Task: find the biaxial strain in the (0001) plane that gave Zr5CdPb3 (P6_3/mcm) a density of 9.515 g/cm³, to within 0.010 g/cm³. The calculations were done with r2SCAN in VASP 6.6.1. Calculations were limited to the settings -1, -0.5, 0, +0.5 and +1 %.

At 0 %, the first calculation gave 9.652 g/cm³. Given a value that was too high, and given that stretching a crystal usually lowers its density, the search moved to +0.5 %. The calculation returned 9.581 g/cm³. Drawing a straight line through the last two results, we estimated the target at about +0.96 %. We ran at +1 %, the nearest available setting, and obtained 9.509 g/cm³. This was within the tolerance of the target, and the search ended after three runs.

For reference, the runs were tabulated as follows, in the sequence in which they were performed.

```
strain (%),density (g/cm³)
0,9.652
0.5,9.581
1,9.509
```